The question considered here is at which shear strain between [110] and [001] the mean nearest-neighbour distance of HfTi3 (P4/mmm) reaches 2.8136 Å, to within 0.0060 Å. It is answered by calculations with AM05 in VASP 6.6.1. Only the settings 0, +2.25, +4.5 and +6.75 % are accessible to calculation.

At 0 %, the starting point, the result is 2.8824 Å.
The first run used a setting at one end of the available range, and its result was too high. Only settings on one side therefore remain, and the next run uses +2.25 %, which gives 2.8600 Å.
A linear estimate from the last two results places the target near +6.9 %. The run is therefore made at +6.75 %, the closest setting available, and yields 2.7968 Å.
On a linear estimate from the preceding two runs, the target should be met near +5.6 %. The next run is at +4.5 %, the nearest setting available, and gives 2.8284 Å.
Between the adjacent settings +4.5 % and +6.75 % the result passes the target of 2.8136 Å, yet neither falls within the tolerance. Interpolating linearly gives about +5.6 % as the point where the target would be reached. Of the two, +4.5 % comes closest, at 2.8284 Å.